The question addressed here was at which biaxial strain in the (0001) plane the mean nearest-neighbour distance of ScAlGa2N4 (R3m) would equal 2.1171 Å to within 0.0010 Å. It was answered with PBE calculations in VASP. The grid of settings comprised -0.8, 0, +0.8 and +1.6 % only.

A first calculation was made at +1.6 % and gave 2.1460 Å. The result was too high. It is known that stretching a crystal usually moves its atoms apart. The search therefore moved to +0.8 %, and this run gave 2.1362 Å. From the last two points, a linear estimate put the target at roughly −0.76 %. The closest setting, −0.8 %, was used next and gave 2.1169 Å. This was within the tolerance, and the search ended.

All runs described above are listed in the table below in the order in which they were performed.

```
strain (%)  mean nearest-neighbour distance (Å)
1.6                                      2.1460
0.8                                      2.1362
−0.8                                     2.1169
```